Share of Pt replaced by Pd as a control of the Debye temperature in CoNiPt2 (Cmmm)

For CoNiPt2 (Cmmm), we seek the share of Pt replaced by Pd giving a Debye temperature of 348.8 K, with a tolerance of 1.0 K, from PET-OMat-S calculations carried out in UPET. Calculations are available only at 25, 50, 75 and 100 %.

At 75 %, the first calculation yields 366.6 K. The result lies above the target. To establish the direction, a second run at 50 % is needed, and it gives 357.2 K. A straight line through the two most recent points meets the target near 28 %. The run at 25 %, the nearest possible setting, yields 348.9 K. With this, the search for 348.8 K is complete after three runs.